## Search for the biaxial strain in its plane that sets the mean nearest-neighbour distance of Bi2Te3 (single layer)

Using PBE in GPAW, runs at several settings of the biaxial strain in its plane are made until the mean nearest-neighbour distance of Bi2Te3 (single layer) lies within 0.001 Å of 3.128 Å. Calculations are available only at -1, 0, +1 and +2 %.

We start at −1 %, which gives 3.110 Å. Given that stretching a crystal usually moves its atoms apart and that the present value is too low, the next run uses +1 %. Its result is 3.128 Å. The target is reached at +1 %, where the value is 3.128 Å. In total, two runs were made.